Calculations with PBE in VASP 6.6.1 are carried out at several values of the strain along a shortest lattice vector under uniaxial stress until the band gap of VReS4 (single layer) lies within 0.02 eV of 0.91 eV. Calculations are available at the following settings only: 0, +1.5, +3 and +4.5 %.

The search begins at +4.5 %, which gives 0.79 eV. The search began at the end of the range. That first value was too low. So the remaining settings all lie on one side. Next comes +1.5 %, which gives 1.04 eV. Drawing a straight line through the two latest results gives roughly +3.1 %. The run is made at +3 %, the nearest available, and returns 0.92 eV. This falls within the tolerance of the target, so the search ends.